## Screening of crystals of space group Cm for a chosen maximum zone-centre phonon frequency without LO shift

The task was to identify, among 12 crystals of space group Cm, a crystal with a maximum zone-centre phonon frequency without LO shift of 335.84 cm⁻¹ ± 20.00 cm⁻¹. I calculated candidates one by one using PET-OMat-S+D3(BJ) in UPET.

I list the candidates with their mean atomic mass, which was available before the search.

```json
[
  {"candidate": "Al8Te2Se3S3", "mean atomic mass (u)": 50.3},
  {"candidate": "Ga8Te2Se3S3", "mean atomic mass (u)": 71.6},
  {"candidate": "In4B3P7", "mean atomic mass (u)": 50.6},
  {"candidate": "Y2VInO7", "mean atomic mass (u)": 41.4},
  {"candidate": "AlGa2SbP2", "mean atomic mass (u)": 58.4},
  {"candidate": "TaNb2Bi3", "mean atomic mass (u)": 165.6},
  {"candidate": "In8Te2Se3S3", "mean atomic mass (u)": 94.2},
  {"candidate": "SiGe5P6", "mean atomic mass (u)": 48.1},
  {"candidate": "ScZnCuSe3", "mean atomic mass (u)": 68.5},
  {"candidate": "Ga3Se2S", "mean atomic mass (u)": 66.5},
  {"candidate": "In3Se2S", "mean atomic mass (u)": 89.1},
  {"candidate": "WMo2Se6", "mean atomic mass (u)": 94.4}
]
```

I guide the choice by a trend seen in earlier results for crystals of space group Cm: those with a higher mean atomic mass mostly have a lower maximum zone-centre phonon frequency without LO shift. Starting candidate: Al8Te2Se3S3, result 456.26 cm⁻¹. The result is above the target. Next came Ga8Te2Se3S3, with a higher mean atomic mass of 71.6 u, which gave 310.49 cm⁻¹. By a linear estimate from the last two results, the target corresponds to a mean atomic mass near 67.9 u. The closest candidate left is ScZnCuSe3, at 68.5 u. It gave 293.81 cm⁻¹. The result for ScZnCuSe3 moved away from the target, against the rule of thumb, so mean atomic mass alone does not settle the matter. I continued the search. Since the value falls short of the target, I took AlGa2SbP2, whose mean atomic mass is lower at 58.4 u. The result was 432.82 cm⁻¹. From a straight line through the last two results, the target lies at a mean atomic mass of about 65.4 u. The run for Ga3Se2S, the nearest remaining candidate at 66.5 u, gave 329.33 cm⁻¹. This crystal is the one I was looking for.